This search looked among 15 crystals that contain antimony for one with a formation energy of −1.649 eV/atom, within 0.070 eV/atom, calculating one candidate after another with PBE+U in VASP. Earlier calculations had already given the volume per atom of every candidate. These values are listed below.

```
candidate     structure  volume per atom (Å³)
Na3V2SbO6          C2/m                 11.91
V2InSbO6             P1                 12.29
Li2Mn3SbO8         P31c                 10.94
FeSbO3              R3c                 13.36
Ga2Ni2Sb2O9        Pbam                 13.58
Cs2Cr2Sb2O7        C2/m                 22.12
Pr2Mn3Sb3O14       C2/m                 12.93
Eu12Rh5Sb          Immm                 30.53
Rb2Cr2Sb2O7        C2/m                 20.70
VNi2SbO6             R3                 10.83
Gd2Ir12Sb7          P-6                 19.01
Mn2PbSb3O8         Ama2                 16.95
Li3Fe4SbO8         C2/m                 10.38
Eu3BiSb5         P2_1/m                 31.09
Eu4SnSb2          I-42d                 34.68
```

The candidates were ordered using earlier results for crystals that contain antimony: in those, a larger volume per atom mostly meant a higher formation energy. First, Li2Mn3SbO8 was calculated: −2.119 eV/atom. Being too low, the result pointed to a larger volume per atom. Gd2Ir12Sb7 (19.01 Å³) was calculated next and gave −0.141 eV/atom. Drawing a straight line through the last two results gave a volume per atom of about 12.86 Å³. Pr2Mn3Sb3O14, at 12.93 Å³, was closest among those left and gave −2.439 eV/atom. A linear estimate from the last two results pointed to a volume per atom of about 15.02 Å³. The nearest remaining candidate was Ga2Ni2Sb2O9 (13.58 Å³), which gave −1.650 eV/atom. Its result matched −1.649 eV/atom within the tolerance, which made it the crystal looked for.